The question is at which share of F replaced by Br the mean nearest-neighbour distance of NaF (rock salt) reaches 2.761 Å, within 0.030 Å. I answered it with PBE calculations in VASP 6.6.1. For this one, runs can be done at 0, 25, 50, 75 and 100 % and nowhere in between.

The run at 0 % is the starting point, and it yields 2.348 Å.
Since the opening run sat at an extreme of the available settings and fell short, there is only one direction left to go. The next choice is therefore 50 %, which gives 2.756 Å.
That is within the tolerance, so the search stops here.